Using PET-MAD-S 1.6 in UPET, we calculate the longitudinal speed of sound of 13 crystals of space group Pmm2 one by one until a value of 6.0 km/s, within 0.1 km/s, turns up. For each candidate, the volume per atom from earlier calculations is listed here.

```
candidate    volume per atom (Å³)
Al5InAs6                   23.749
MgZnTeSe                   27.615
HfNb2MoN4                  10.678
Mg2Cd4Te5Se                33.587
Nb4CN3                     10.856
AlGaBiP                    25.754
In2CuAg                    19.075
GaTlAsP                    25.129
MgCdSeS                    25.655
InSbAsP                    24.131
GaInSbAs                   28.608
Al3InSbP3                  23.836
Ti2TaNbSi4                 15.242
```

Earlier results for crystals of space group Pmm2 show that those with a larger volume per atom mostly have a lower longitudinal speed of sound. We use this to guide the choice.

The calculation for Nb4CN3, our first candidate, gives a longitudinal speed of sound of 8.0 km/s.

The value is above the target. A larger volume per atom is therefore sought, and In2CuAg (19.075 Å³) is calculated next, giving 3.3 km/s.

A linear estimate based on the last two results gives a volume per atom of about 14.353 Å³. The closest remaining candidate, Ti2TaNbSi4 with 15.242 Å³, gives 6.0 km/s.

This is the crystal we were looking for, so the search ends here.